At which pressure does the volume per atom of Rh (fcc) come to 13.72 Å³, within 0.03 Å³? We answer this with GFN1-xTB calculations in tblite 0.8.0. Runs are available at 0, 2.5, 5, 7.5 and 10 GPa and at no other setting.

Our first run uses 0 GPa and returns 14.22 Å³. It is known that pressure lowers the volume per atom. As the present result is too high, the search continues with 5 GPa and finds 13.88 Å³. Drawing a straight line through the last two results places the target near 7.4 GPa. We take 7.5 GPa, the nearest setting we can use, and obtain 13.73 Å³. The value is close enough to the target, so the search concludes after three runs.